We search 11 crystals that contain gallium for a formation energy of -2.8086 eV/atom, within 0.1000 eV/atom. Each candidate is calculated in turn with MACE-MPA-0 in MACE.

For each candidate, the mean nearest-neighbour distance is known from earlier work. The table collects these results.

```
candidate    structure  mean nearest-neighbour distance (Å)
ScGaO3              Cm                                 1.94
ZnAlGaO4           R3m                                 1.95
Mn3Ga2Co6Ge      P-3m1                                 2.47
Lu2AlGa2N5        I4mm                                 2.01
Al3GaO6            R32                                 1.88
Sc2AlGaO6        P-6m2                                 1.96
GaIn3Sb4            Cm                                 2.78
Gd3GaO6             R3                                 2.12
Ga4Sb3As          Amm2                                 2.59
Ta4GaSe8         F-43m                                 2.52
Sc4GaIn          P-6m2                                 2.94
```

Earlier work on crystals that contain gallium shows a trend. A larger mean nearest-neighbour distance mostly comes with a higher formation energy. The next candidate is chosen with this in mind.

The first candidate is Mn3Ga2Co6Ge. Its formation energy comes out at -0.2611 eV/atom. Since the result is too high, Al3GaO6 comes next. Its mean nearest-neighbour distance of 1.88 Å is smaller. The calculation gives -2.8703 eV/atom. This crystal meets the target of -2.8086 eV/atom. No more candidates need testing.